Among 12 crystals that contain gallium, which one reaches a minimum direct gap of 1.0 eV, within 0.1 eV? Calculations with r2SCAN+D4 in VASP 6.6.1 go through them one at a time. Structure relaxation was done separately, with r2SCAN+D3(BJ), ahead of the calculations reported here. Each candidate's mean atomic mass is already available. Here they are.

```json
[
  {"candidate": "GaSb3Te2SeS3", "structure": "Cm", "mean atomic mass (u)": 86.5},
  {"candidate": "GaInO3", "structure": "Cmc2_1", "mean atomic mass (u)": 46.5},
  {"candidate": "AlGa2BN4", "structure": "Pmm2", "mean atomic mass (u)": 29.2},
  {"candidate": "AlGa2BAs4", "structure": "Pmm2", "mean atomic mass (u)": 59.6},
  {"candidate": "GaSe", "structure": "P6_3mc", "mean atomic mass (u)": 74.3},
  {"candidate": "Ga8Se7S", "structure": "Pm", "mean atomic mass (u)": 71.4},
  {"candidate": "Ga5In3Se6S2", "structure": "P3m1", "mean atomic mass (u)": 76.9},
  {"candidate": "GaIn3Te2Se2", "structure": "P3m1", "mean atomic mass (u)": 103.4},
  {"candidate": "Ga4Tl4Se7S", "structure": "P3m1", "mean atomic mass (u)": 105.1},
  {"candidate": "Ga4TeSe3", "structure": "P3m1", "mean atomic mass (u)": 80.4},
  {"candidate": "GaInSeS", "structure": "Cm", "mean atomic mass (u)": 73.9},
  {"candidate": "GaIn3Se3S", "structure": "Cm", "mean atomic mass (u)": 85.4}
]
```

Previous results for crystals that contain gallium point to a simple pattern. Where the mean atomic mass is higher, the minimum direct gap is mostly smaller, and the search follows that.

For the first candidate, GaInO3, the calculated minimum direct gap is 2.3 eV.

The result is above the target. Moving to a higher mean atomic mass, we try GaSb3Te2SeS3 (86.5 u), which gives 0.6 eV.

A linear estimate from the last two results points to a mean atomic mass of about 77.1 u. The closest remaining candidate is Ga5In3Se6S2 (76.9 u), which gives 1.2 eV.

The last two results, taken on a straight line, suggest a mean atomic mass of roughly 80.1 u. Nearest to that among the rest is Ga4TeSe3 (80.4 u), giving 1.0 eV.

That is a match, which ends the search after four runs.